# Which of the films that contain aluminium has the wanted electron affinity

Target: an electron affinity of 3.10 eV, within 0.06 eV. Candidates: 9 films that contain aluminium. Each is calculated in turn with SCAN in GPAW. Before these calculations, all structures had been relaxed with PBEsol. Earlier calculations give the band gap of each candidate:

| candidate | crystal structure | film | band gap (eV) |
|---|---|---|---|
| AlGaB2N4(010) | Cm | 7.1 Å | 2.4 |
| Al3As2P(010) | Cc | 6.0 Å | 0.4 |
| Al2InAs3(100) | I-4m2 | 4.1 Å | 1.8 |
| AlGaSbP(11-20) | P3m1 | 12.3 Å | 0.9 |
| Al2GaAsP2(11-20) | P3m1 | 3.9 Å | 2.3 |
| AlGaInAs3(100) | Imm2 | 8.2 Å | 1.2 |
| Al2GaAs3(11-20) | P3m1 | 4.0 Å | 2.0 |
| Al2GaAs2P(11-20) | P3m1 | 5.9 Å | 0.5 |
| AlGa2As2P(11-20) | P3m1 | 7.9 Å | 1.3 |

For films that contain aluminium, earlier results indicate that the electron affinity is mostly smaller where the band gap is larger. The search uses this to decide which candidate to try.

Run 1 is AlGaSbP(11-20). Its electron affinity comes out as 3.98 eV.

Too high. Next is a crystal with a larger band gap, Al2InAs3(100) at 1.8 eV. Result: 3.68 eV.

This is too high. The next candidate is AlGaB2N4(010), whose band gap is larger, at 2.4 eV. It gives 3.06 eV.

This is the one that was looked for, with the target of 3.10 eV met.